# Biaxial strain in the (0001) plane needed for a given volume per atom in Co5NiPd2 (P3m1)

This search varies the biaxial strain in the (0001) plane for Co5NiPd2 (P3m1). The target is a volume per atom of 11.447 Å³, give or take 0.040 Å³. The calculations use LDA in VASP. Calculations can be done for -3, -1.5, 0, +1.5 and +3 % and for no other setting.

The search begins with a run at 0 %, which gives 11.239 Å³. The current value is too low. The next setting follows from physics, because stretching a crystal usually gives it more volume. We choose +3 %. It yields 11.662 Å³. A straight line through the last two runs reaches the target at about +1.5 %. The nearest available setting is +1.5 %. It gives 11.453 Å³. The result lies within the tolerance. No further runs are needed.